**Setting the share of Mg replaced by Zn for a given volume per atom of MgO (rock salt)**

The volume per atom of MgO (rock salt) is to be brought to 10.04 Å³, within 0.03 Å³, by choice of the share of Mg replaced by Zn. Runs at several settings are calculated with SevenNet-0 in SevenNet. Runs can be performed at the following settings only: 0, 25, 50, 75 and 100 %.

At 0 %, a value of 9.63 Å³ is found in the first run.

Too low a value was returned by the first run, made at an extreme setting. This left settings on a single side, of which 25 % was taken next. It gave 9.79 Å³.

Linear estimation from the last two runs points to about 64 %, so 75 % is used as the nearest setting. This yields 10.06 Å³.

The target of 10.04 Å³ is reached within the tolerance. No further settings were tried.